### Finding the crystal among crystals that contain oxygen with the wanted volume per atom

Among 9 crystals that contain oxygen, we are looking for a volume per atom of 13.427 Å³, within 0.200 Å³, calculating one candidate after another with revPBE in SIESTA. Here is the mean atomic mass of each candidate, which we already know:

| candidate | mean atomic mass (u) |
|---|---|
| SrNiSO (Pmmm) | 48.6 |
| ScAlO3 (R32) | 24.0 |
| Ga2O3 (R-3c) | 37.5 |
| Zr2SnPbO6 (P4/mmm) | 60.4 |
| Ba2ZrSnO6 (P4/mmm) | 58.1 |
| Ba2TiSnO6 (Fm-3m) | 53.7 |
| SiO2 (P3_221) | 20.0 |
| Cd3HgO4 (Pm-3m) | 75.2 |
| TiO2 (P2_1/c) | 26.6 |

Earlier results for crystals that contain oxygen show that those with a higher mean atomic mass mostly have a larger volume per atom. We use this to guide the choice.

1. First up is Ba2ZrSnO6, with a volume per atom of 15.305 Å³.
2. Too high. Going to a lower mean atomic mass, we tried SrNiSO (48.6 u) and got 18.942 Å³.
3. The result for SrNiSO moved away from the target, against the rule of thumb, so the mean atomic mass is not all that matters. We carry on with the search. To bring the value down to the target, we chose a crystal with a lower mean atomic mass, namely SiO2 at 20.0 u. The result is 13.357 Å³.

That matches the target of 13.427 Å³, so this crystal is our answer and the search is done.